# Finding the share of Ge replaced by Ti that gives Ge2N2O (Cmc2_1) a chosen volume per atom

We want the share of Ge replaced by Ti at which Ge2N2O (Cmc2_1) has a volume per atom of 15.4 Å³. A deviation of up to 0.1 Å³ is acceptable. The calculations use PBEsol in the unnamed plane-wave code. Only the settings 0, 25, 50, 75 and 100 % are open to us.

The starting point is 75 %. There the value is 15.8 Å³. Too high so far. We cannot yet tell which way to move. The second run, at 100 %, yields 16.2 Å³.

A straight line through the last two runs reaches the target at about 50 %. The nearest available setting is 50 %. It gives 15.4 Å³. That result is close enough to the target of 15.4 Å³. The search stops here.

For reference, the next table gathers all of these runs in the order in which they were done.

| share replaced (%) | volume per atom (Å³) |
|---|---|
| 75 | 15.8 |
| 100 | 16.2 |
| 50 | 15.4 |